### Tuning the maximum zone-centre phonon frequency without LO shift of SiGe7 (Pmm2) by biaxial strain in the (100) plane

Calculations with PET-MAD-S 1.6, run in UPET 0.3.1, were set up to find the biaxial strain in the (100) plane at which the maximum zone-centre phonon frequency without LO shift of SiGe7 (Pmm2) reached 376.84 cm⁻¹, give or take 1.00 cm⁻¹. Only a fixed set of settings was available for the simulations: -3, -1.5, 0, +1.5 and +3 %.

The initial run was made at 0 % and gave 379.97 cm⁻¹.

The first value was too high. Without knowing which way to move, we ran a second calculation at +1.5 %, which gave 374.03 cm⁻¹. The target of 376.84 cm⁻¹ lay between the results for 0 % and +1.5 %, two neighbouring settings, but neither came within the tolerance. The closer of the two was +1.5 %, at 374.03 cm⁻¹. A straight line between the two results reached the target at about +0.8 %.